Task: find, among 15 films that contain arsenic, a crystal whose ionisation energy is 4.7 eV (tolerance 0.1 eV). Method: PBE, program: GPAW 26.7.0, one candidate per run. From earlier calculations, the mean nearest-neighbour distance of every candidate is known. The values are:

| candidate | crystal structure | film | mean nearest-neighbour distance (Å) |
|---|---|---|---|
| In2AsP(100) | Pmn2_1 | 4.3 Å | 2.55 |
| Mg2As2O7(110) | C2/m | 5.2 Å | 1.77 |
| Ga3Sb2As(11-20) | P3m1 | 8.6 Å | 2.58 |
| Al2SbAs(11-20) | R3m | 10.6 Å | 2.52 |
| Al2InAs3(11-20) | P3m1 | 8.3 Å | 2.49 |
| Al3AsP2(11-20) | P3m1 | 9.9 Å | 2.38 |
| AlGaInAs3(11-20) | P3m1 | 6.3 Å | 2.51 |
| AlInAsP(11-20) | R3m | 10.3 Å | 2.46 |
| ZnSiAsP(11-20) | R3m | 3.9 Å | 2.26 |
| Ga2InAs3(010) | Imm2 | 12.5 Å | 2.51 |
| GaAs(10-10) | wurtzite | 14.0 Å | 2.47 |
| LiGaAsI(11-20) | R3m | 6.2 Å | 2.56 |
| Na3AsS4(001) | P-42_1c | 14.4 Å | 2.46 |
| AlGa3InAs5(010) | Cm | 6.2 Å | 2.50 |
| AlIn2AsP2(100) | Imm2 | 8.3 Å | 2.45 |

The choice is guided by earlier results for films that contain arsenic: in these, a larger mean nearest-neighbour distance mostly comes with a lower ionisation energy.

The first candidate is Al2InAs3(11-20). Its ionisation energy comes out at 5.2 eV. The value is above the target. The next candidate, Ga3Sb2As(11-20), has a larger mean nearest-neighbour distance of 2.58 Å and yields 4.7 eV. The result is within the tolerance, so this is the crystal that was looked for.